### Finding the biaxial strain in the (001) plane that gives KF (rock salt) a chosen maximum zone-centre phonon frequency without LO shift

At which biaxial strain in the (001) plane does the maximum zone-centre phonon frequency without LO shift of KF (rock salt) reach 205.57 cm⁻¹, within 1.00 cm⁻¹? Calculations with r2SCAN in VASP answer this. Calculations are available only at 0, +0.8, +1.6 and +2.4 %.

The first result, at +1.6 %, is 208.88 cm⁻¹. The value is too high. With one run the direction is unknown, so a second is made at 0 %, giving 198.08 cm⁻¹. A linear estimate from the last two runs puts the target near +1.11 %. The closest available setting is +0.8 %, which gives 203.61 cm⁻¹. The neighbouring settings +0.8 % and +1.6 % bracket the target of 205.57 cm⁻¹, but neither result lies within the tolerance. The closest is +0.8 %, with 203.61 cm⁻¹. A straight line between the two results reaches the target at about +1.10 %.